**Selecting from crystals that contain oxygen by density**

This search goes through 13 crystals that contain oxygen to find a density of 6.108 g/cm³, within 0.200 g/cm³. One candidate is calculated at a time, using rSCAN in VASP 6.6.1.

The known mean atomic masses of the candidates are listed below.

| candidate | mean atomic mass (u) |
|---|---|
| HfTiO4 (Pmmm) | 48.39 |
| Si2GeSnO8 (P1) | 31.29 |
| NaLaTi2O6 (Fm-3m) | 35.36 |
| Y2AsPO8 (I-4m2) | 34.31 |
| TiSnPb2O6 (P4/mmm) | 67.70 |
| ZnPt3O6 (Cmmm) | 74.66 |
| LiTa2AgO6 (R3) | 57.27 |
| Ag2O (Pn-3m) | 77.25 |
| Li2BiSbO6 (R3) | 44.06 |
| ZrGeO4 (R-3m) | 37.98 |
| Na2NbVO6 (Fm-3m) | 28.58 |
| WPbO4 (I4_1/a) | 75.84 |
| Zr2HfO6 (P-3m1) | 50.77 |

Earlier results for crystals that contain oxygen show that those with a higher mean atomic mass mostly have a higher density. This guides the choice of the next candidate.

The first calculation, for NaLaTi2O6, gives 5.041 g/cm³. That is too low, so the next candidate has a higher mean atomic mass: Li2BiSbO6, with 44.06 u. It gives 6.197 g/cm³. That matches the target of 6.108 g/cm³, so this is the crystal sought. The search stops here.